**Which of the crystals that contain sulfur has the wanted volume per atom**

Calculations with PET-OMAD-S in UPET 0.3.1, one candidate at a time, should find which of 12 crystals that contain sulfur has a volume per atom of 20.7 Å³ within 0.3 Å³. The following table shows the mean atomic mass, known in advance for every candidate.

```
candidate            structure  mean atomic mass (u)
K3Li5S4                  P-43m                 23.35
SnPb4S5                 I4/mmm                110.78
VPbS3         cubic perovskite                 70.86
GeS                        R3m                 52.34
AlTlSeS                    R3m                 85.60
AuSbS2                    R-3m                 95.71
MgSiS3                     R-3                 29.71
Hg5Se4S                  I-4m2                135.09
Cd3Se2S                   P3m1                 87.87
NaY2CuS4                  Cmcm                 49.07
Zn2SeS                     R3m                 60.45
Zn2Cd2TeSe2S                P2                 84.15
```

Earlier results for crystals that contain sulfur show that those with a higher mean atomic mass mostly have a larger volume per atom, and this guides the choice of the next candidate.

We begin with Hg5Se4S and obtain 28.1 Å³. This is too high, so the next candidate has a lower mean atomic mass: Zn2SeS, with 60.45 u. It gives 20.7 Å³. The crystal thus fulfils the condition, and the search ends after two runs.